Among 11 crystals of space group C2/c, one with an electronic permittivity of 4.913, to within 0.200, is sought. Each candidate is calculated in turn with PBEsol in VASP.

The table lists the band gap of each candidate from earlier calculations.

<table>
<tr><th>candidate</th><th>band gap (eV)</th></tr>
<tr><td>AsO2</td><td>2.05</td></tr>
<tr><td>BiO2</td><td>1.12</td></tr>
<tr><td>Li2ZrO3</td><td>3.86</td></tr>
<tr><td>Mg3Al2N4</td><td>2.78</td></tr>
<tr><td>Al2O3</td><td>4.58</td></tr>
<tr><td>KSbS2</td><td>1.33</td></tr>
<tr><td>CdSi2SnO6</td><td>2.99</td></tr>
<tr><td>MgSiO3</td><td>4.57</td></tr>
<tr><td>SbO2</td><td>2.20</td></tr>
<tr><td>CsLuC2O6</td><td>4.30</td></tr>
<tr><td>Cd2P3I</td><td>1.06</td></tr>
</table>

Among crystals of space group C2/c, a larger band gap has mostly gone with a lower electronic permittivity in earlier results. The search uses this to pick the next candidate. The first candidate is BiO2, with an electronic permittivity of 7.512. This is too high, so a crystal with a larger band gap is next: Mg3Al2N4, at 2.78 eV. It gives 4.888. This crystal meets the target of 4.913, so the search stops here.